### Crystals of space group Cmmm: search for a prescribed mean nearest-neighbour distance

Among 11 crystals of space group Cmmm, which one has a mean nearest-neighbour distance of 2.49 Å, to within 0.02 Å? Candidates are calculated one after the other with SevenNet-0 in SevenNet 0.13.0. The table below gives the known mean atomic mass of every candidate.

| candidate | mean atomic mass (u) |
|---|---|
| Zr4CN3 | 52 |
| Nb2IrRuO8 | 51 |
| YGa7N8 | 43 |
| FeNi6Cu | 59 |
| YNbO4 | 41 |
| LuNbO4 | 55 |
| Na2PrTe2F | 77 |
| Ti6CN5 | 31 |
| LaNbO4 | 49 |
| ScNbO4 | 34 |
| MnCu3 | 61 |

Among crystals of space group Cmmm, a higher mean atomic mass has mostly been found together with a larger mean nearest-neighbour distance in earlier results, and the search is directed accordingly.

The search begins with YNbO4. Its mean nearest-neighbour distance is calculated to be 2.05 Å.

As the result is too low, a candidate with a higher mean atomic mass is taken next. For MnCu3 (61 u), the calculation gives 2.58 Å.

The straight line through the two latest results reaches the target at a mean atomic mass near 58 u. FeNi6Cu, whose mean atomic mass of 59 u is the closest among those left, gives 2.49 Å.

This crystal is therefore the one sought, and the search ends after three runs.